Aim of this experiment: find, among 9 crystals of space group P6_3/mmc, one with a formation energy of -0.41 eV/atom (tolerance 0.05 eV/atom). Method: r2SCAN+D3(BJ) in the unnamed plane-wave code, one candidate after the other.

Previous calculations provide the mean nearest-neighbour distance of all candidates, and we summarise them in the table that follows.

| candidate | mean nearest-neighbour distance (Å) |
|---|---|
| InTe | 2.8129 |
| WSe2 | 2.5284 |
| Ti3InN2 | 2.2203 |
| NaTaO2 | 2.1814 |
| Ti3GaN2 | 2.1837 |
| Ti3AlN2 | 2.1929 |
| Ti2Sn | 2.7391 |
| InSe | 2.6431 |
| PtS2 | 2.4357 |

The choice is guided by earlier results for crystals of space group P6_3/mmc. In those, crystals with a larger mean nearest-neighbour distance mostly show a higher formation energy.

Run 1: Ti3GaN2, which gives -1.59 eV/atom. The result is below the target. We therefore choose a candidate with a larger mean nearest-neighbour distance, namely WSe2 (2.5284 Å), and obtain -0.62 eV/atom. From a linear estimate through the two most recent results, the target should lie at a mean nearest-neighbour distance of about 2.6030 Å. The next candidate is InSe, with 2.6431 Å, and it gives -0.67 eV/atom. Contrary to the rule of thumb, InSe took us further from the target. The mean nearest-neighbour distance evidently does not decide everything, and the search goes on. We are below the target and go to a larger mean nearest-neighbour distance: the calculation for Ti2Sn, with a mean nearest-neighbour distance of 2.7391 Å, yields -0.42 eV/atom. This value matches the target of -0.41 eV/atom, so the crystal is the one sought, and we stop here.